Calculations with HSE06, done in VASP 6.6.1, are used to find the biaxial strain in the (001) plane at which the band gap of SiC3 (P-4m2) comes to 1.853 eV, within a tolerance of 0.040 eV. The crystal structures had been relaxed with PBEsol before these calculations. For reference, the available settings are -2, -1, 0, +1 and +2 %, and no others.

Starting at 0 %, the calculation gives 2.246 eV. With the value too high and only one point so far, we add a run at +1 %, which gives 2.425 eV. From the last two runs, a linear estimate gives roughly -2.2 %. The next run is at -2 %, the nearest available setting, with a result of 1.871 eV. This falls within the tolerance, so the search is complete.

The table below lists every run described above, in the order in which they were made.

```json
[
  {"strain (%)": 0, "band gap (eV)": 2.246},
  {"strain (%)": 1, "band gap (eV)": 2.425},
  {"strain (%)": -2, "band gap (eV)": 1.871}
]
```